### Search for a target band gap among crystals that contain zinc

Among 14 crystals that contain zinc, one is sought whose band gap equals 4.834 eV within 0.200 eV. Each candidate is calculated in turn with r2SCAN+D3(BJ) in the unnamed plane-wave code. The table lists each candidate together with its mean atomic mass, which is already known.

```json
[
  {"candidate": "Zn6Sb3BrCl2 (P31m)", "mean atomic mass (u)": 75.70},
  {"candidate": "InGaZnO4 (R3m)", "mean atomic mass (u)": 44.85},
  {"candidate": "ZnCd3TeSe3 (R3m)", "mean atomic mass (u)": 95.89},
  {"candidate": "ZnH6C2 (P2_1/c)", "mean atomic mass (u)": 10.61},
  {"candidate": "ZnH14C14N2Cl2O (P-1)", "mean atomic mass (u)": 10.66},
  {"candidate": "Cu2ZnSnSe4 (I-42m)", "mean atomic mass (u)": 78.38},
  {"candidate": "ZnAl3GaCdO8 (R3m)", "mean atomic mass (u)": 32.60},
  {"candidate": "ZnS (P6_3mc)", "mean atomic mass (u)": 48.72},
  {"candidate": "KZnF3 (cubic perovskite)", "mean atomic mass (u)": 32.29},
  {"candidate": "Zn2AlAgSe4 (I-42m)", "mean atomic mass (u)": 72.69},
  {"candidate": "ZnCdCl4 (C2/m)", "mean atomic mass (u)": 53.27},
  {"candidate": "BaZnSO (Cmcm)", "mean atomic mass (u)": 62.69},
  {"candidate": "ZnSnSe2 (R3m)", "mean atomic mass (u)": 85.51},
  {"candidate": "SrZnSO (Cmcm)", "mean atomic mass (u)": 50.26}
]
```

Earlier results for crystals that contain zinc show that those with a higher mean atomic mass mostly have a smaller band gap. This guides the choice of candidates.

The search begins with ZnS, and the calculation gives 2.813 eV.

The result lies below the target, so the search turns to ZnH14C14N2Cl2O, whose mean atomic mass of 10.66 u is lower. Its calculated value is 2.071 eV.

With ZnH14C14N2Cl2O, the result moves away from the target rather than toward it. The mean atomic mass is evidently not all that counts, and further candidates are needed. Since the result is below the target, a crystal with a lower mean atomic mass is chosen next. This is ZnH6C2, whose mean atomic mass is 10.61 u, and its result is 4.712 eV.

Since this result is within the tolerance of the target value, the search among the candidates is complete.